## Matching a set mean nearest-neighbour distance within a group of crystals of space group P6/mmm

We search 10 crystals of space group P6/mmm for a mean nearest-neighbour distance of 2.6483 Å, within 0.0300 Å. Each candidate needs its own calculation. These use LDA in Quantum ESPRESSO 7.5.

The table below lists the candidates with their known mean atomic mass.

| candidate | mean atomic mass (u) |
|---|---|
| LaPd5 | 112 |
| ZrP2 | 51 |
| LaZn5 | 78 |
| CaPd5 | 95 |
| TiB2 | 23 |
| KAu5 | 171 |
| BaPd5 | 112 |
| SrPd5 | 103 |
| ZrAl2 | 48 |
| ScB2 | 22 |

The choice is guided by earlier results for crystals of space group P6/mmm. In those, the mean atomic mass and the mean nearest-neighbour distance mostly increase together. A higher mean atomic mass therefore points to a larger mean nearest-neighbour distance.

We begin with BaPd5, which gives 2.7383 Å. The last result is too high. We therefore try CaPd5, whose mean atomic mass of 95 u is lower. This gives 2.6835 Å. A linear estimate from the last two results points to a mean atomic mass near 84 u. The closest remaining candidate is LaZn5 (78 u). The result is 2.6492 Å. The tolerance is met. We have found the crystal we were looking for.